Search among crystals of space group Amm2 for a target minimum direct gap

Which of 12 crystals of space group Amm2 has a minimum direct gap of 2.6 eV, within 0.1 eV? I calculated the minimum direct gap with PBEsol in the unnamed code, one candidate at a time. Earlier calculations give the volume per atom of all candidates, as listed below.

```
candidate	volume per atom (Å³)
WPbO5	15.04
Mg7PbTe2Se6	29.23
Tl2ICl	33.93
SrZrO3	14.16
KLaZr2O6	14.01
ZrHfSn2Pb4O12	13.99
Ga4SiSnO10	10.99
Ba2TiSnO6	13.43
ZrHf2SiO8	10.68
AlGa2InAs4	24.03
SrCaSn2O6	13.31
Hf3SnO8	11.11
```

I relied on a trend seen in earlier results for crystals of space group Amm2: where the volume per atom is larger, the minimum direct gap mostly falls. The first candidate is WPbO5, and its minimum direct gap comes out as 1.3 eV. That is too low, so I turned next to a crystal with a smaller volume per atom: ZrHf2SiO8, whose volume per atom is 10.68 Å³. It gives 3.6 eV. A straight line through the last two results puts the target at a volume per atom of about 12.58 Å³. Of the remaining candidates, SrCaSn2O6 comes closest (13.31 Å³), and it gives 2.3 eV. Too low, so I looked for a smaller volume per atom and took Ga4SiSnO10 (10.99 Å³). The result is 2.6 eV. So this is the crystal that the search was meant to find, reached after four runs.